Which of 10 crystals of three elements has a band gap of 1.008 eV, within 0.200 eV? The band gap is calculated with PBEsol in Elk, one candidate at a time. These calculations start from structures already relaxed with PBE.

The mean atomic mass is known for every candidate. It is given below:

| candidate | mean atomic mass (u) |
|---|---|
| NbAlFe2 (Heusler) | 58 |
| Gd3InN (Pm-3m) | 120 |
| In2Ni3Cu3 (R-3m) | 75 |
| CdZnS2 (R3m) | 60 |
| ZrMoN2 (R-3m) | 54 |
| LiBiO3 (R-3) | 53 |
| HfGeO4 (Cmmm) | 53 |
| ZrHfO4 (Pmmn) | 56 |
| NaYF4 (R-3m) | 31 |
| Al2RhRu (Heusler) | 64 |

Among crystals of three elements, those with a higher mean atomic mass mostly have a smaller band gap. We use this trend to choose the next candidate. The first candidate is NbAlFe2. Its band gap comes out at 0.247 eV. This is too low. The next candidate should have a lower mean atomic mass. LiBiO3, at 53 u, gives 1.105 eV. The result matches the target within the tolerance. The search ends with this crystal after two runs.